Strain normal to the plane of HfTiPb2O6 (Pmm2) as a function of biaxial strain in the (100) plane

For HfTiPb2O6 (Pmm2), the biaxial strain in the (100) plane is sought at which the strain normal to the plane equals −0.57 %, with a tolerance of 0.07 %. The values are obtained from calculations with PBEsol in VASP. The set of permitted settings comprises -1, -0.5, +0.5 and +1 % and nothing beyond these.

An initial calculation at −1 % yields 0.71 %. The result so far is too high. The relation that a crystal that is stretched in a plane usually gets thinner across it determines the side on which the search continues, and the calculation at −0.5 % yields 0.36 %. A straight line fitted to the last two values meets the target at approximately +0.83 %. The run at +1 %, the setting closest to this estimate, returns −0.70 %. As the target falls between the results for −0.5 % and +1 %, the next calculation is performed at +0.5 %, an intermediate setting. It returns −0.35 %. Although the results for the adjacent settings +0.5 % and +1 % enclose the target of −0.57 %, both lie outside the tolerance. Of the two, +1 % gives the closer value, −0.70 %. On a linear interpolation the target would be reached at about +0.81 %.